### Finding the biaxial strain in the (100) plane that gives TaNbAsP (Imm2) its target density

This memo tracks a search: for TaNbAsP (Imm2), what biaxial strain in the (100) plane brings the density to 9.649 g/cm³ within 0.008 g/cm³? Each run uses PBEsol in CP2K 2026.2. Keep in mind that the calculations can only be done at -0.5, 0, +0.5 and +1 %.

The first run, at 0 %, gives 9.588 g/cm³.

So far the result is too low. We know that stretching a crystal usually lowers its density, so that points to -0.5 % as the next setting. It gives 9.644 g/cm³.

The search ends here, since this is within the tolerance. Total: two runs.